Using SevenNet-l3i5 in SevenNet 0.13.0, calculate the density of 13 crystals of two elements one by one until one comes to 14.132 g/cm³ within 0.500 g/cm³.

The table gives the mean atomic mass of every candidate, already known before the search.

```
candidate,mean atomic mass (u)
MnNi (P4/mmm),57
AlRh3 (P6_3/mmc),84
Ta3Nb (Fm-3m),159
RuMo7 (Im-3m),97
ScN (rock salt),29
Pt2Si (P6_3/mmc),139
IrPb (NiAs type),200
MnPd3 (I4/mmm),94
CaO (rock salt),28
Si3Sn (Pmn2_1),51
NbV3 (P4/mmm),61
Al5Co (I4/mcm),32
ScN (P6_3/mmc),29
```

Earlier results for crystals of two elements show that those with a higher mean atomic mass mostly have a higher density. Used this to choose the next candidate.

Began with ScN (P6_3/mmc) and got 3.598 g/cm³.

That is below the target. Moved to a higher mean atomic mass with Ta3Nb, at 159 u. Result: 14.401 g/cm³.

Match found: this is the crystal that was looked for. Search closed.